Searching crystals that contain ruthenium for a crystal with a wanted Debye temperature

Among 13 crystals that contain ruthenium, we look for a Debye temperature of 473 K, allowing 7 K. Candidates are calculated one after another with SevenNet-l3i5 in SevenNet.

For each candidate, the mean nearest-neighbour distance is already known from earlier calculations:

\begin{tabular}{lrr}
\hline
candidate & structure & mean nearest-neighbour distance (Å) \\
\hline
Al4CuRu & I422 & 2.564 \\
VRuSi & half-Heusler & 2.463 \\
V2MnRu & P4/mmm & 2.540 \\
BaCu3Ru4O12 & Im-3 & 2.005 \\
CoNiPtRu3 & P4mm & 2.575 \\
TiTaRu2 & P4/mmm & 2.698 \\
Sc2TaNbRu4 & P4/mmm & 2.758 \\
Co2RhRu & P3m1 & 2.509 \\
Cd2Ru2O7 & Fd-3m & 2.021 \\
CuPtIrRu & P4mm & 2.681 \\
Ru4W & I4/m & 2.719 \\
Ru2SiP & Pmc2\_1 & 2.353 \\
FeRuS4 & P2/m & 2.227 \\
\hline
\end{tabular}

For crystals that contain ruthenium, earlier results suggest that the Debye temperature is mostly lower where the mean nearest-neighbour distance is larger, and the search follows this trend.

The first candidate is Ru2SiP, with a Debye temperature of 389 K. Since the value falls short, we try BaCu3Ru4O12, whose mean nearest-neighbour distance is smaller at 2.005 Å. It gives 470 K. With this result the crystal meets the target of 473 K, and we stop after two runs.